Target: in-plane stress of -0.9 GPa for Hf2NiCu (Amm2), within 0.1 GPa. Setting to vary: biaxial strain in the (001) plane. Calculations with SevenNet-0 in SevenNet 0.13.0. Settings are limited to -1, -0.5, +0.5 and +1 %. Other values cannot be run.

Run 1, at -0.5 %, gives -0.4 GPa.

So far the value is too high. We know that more stretching needs more tensile stress. That points to -1 %, which gives -0.9 GPa. The result is within the tolerance. The search is finished after two runs.